## Searching crystals that contain silver for a given band gap

Which of these 10 crystals that contain silver has a band gap of 1.79 eV, within 0.10 eV? The band gap is calculated with r2SCAN+D3(BJ) in the unnamed code, one candidate at a time. The table below lists the mean nearest-neighbour distance of each candidate, taken from earlier calculations.

| candidate | structure | mean nearest-neighbour distance (Å) |
|---|---|---|
| Ca2AlAgS4 | I-42m | 2.410 |
| Ag2HgGeSe4 | I-42m | 2.477 |
| AlGa2Ag3Se3S3 | Cm | 2.365 |
| GaInAg2Se4 | I-4 | 2.491 |
| AlAgO2 | P3m1 | 1.968 |
| AgAu3 | I4/mmm | 2.888 |
| TaAgO3 | cubic perovskite | 2.138 |
| TaAgO3 | Fd-3m | 2.102 |
| Ta2Al5Ag | P4/mmm | 2.738 |
| BaNaAgSnSe4 | C2 | 2.701 |

In earlier results for crystals that contain silver, the ones with a larger mean nearest-neighbour distance mostly had a smaller band gap. This serves as a guide for the search.

The first candidate is AlGa2Ag3Se3S3, and its band gap comes out as 0.00 eV. Too low. Moving to a smaller mean nearest-neighbour distance, the next choice is AlAgO2 (1.968 Å), which yields 1.76 eV. That matches 1.79 eV within the tolerance, so this crystal is the one sought, found after two runs.